Calculations with PBEsol in VASP 6.6.1 determine the biaxial strain in the (010) plane that brings the strain normal to the plane of Ge3Se4O2 (P1) to −1.76 % within 0.20 %. Calculations can be run at -2.4, -1.2, +1.2 and +2.4 % and at no other settings.

First run at −1.2 % gives 1.03 %. +2.4 % comes next, because the value is too high and a crystal that is stretched in a plane usually gets thinner across it. It yields −1.77 %. That matches −1.76 % within tolerance, and the search stops here, after two runs. The setting for exactly −1.76 %, interpolated between runs, is about +2.39 %.